**Tuning the mean nearest-neighbour distance of MoP (WC type) through the pressure**

In this exercise we ask at which pressure the mean nearest-neighbour distance of MoP (WC type) reaches 2.4269 Å, within 0.0020 Å. We answer the question with PBE calculations in Quantum ESPRESSO. You are limited to the settings 0, 2.5, 5 and 10 GPa, and no runs can be made at values in between.

As a starting point we take 5 GPa, and the result is 2.4421 Å. Our current result is too high, and we know that pressure usually brings the atoms closer together. This tells us which side of the range to search, and the next run, with 10 GPa, gives 2.4266 Å. This result is within the tolerance, which completes the search.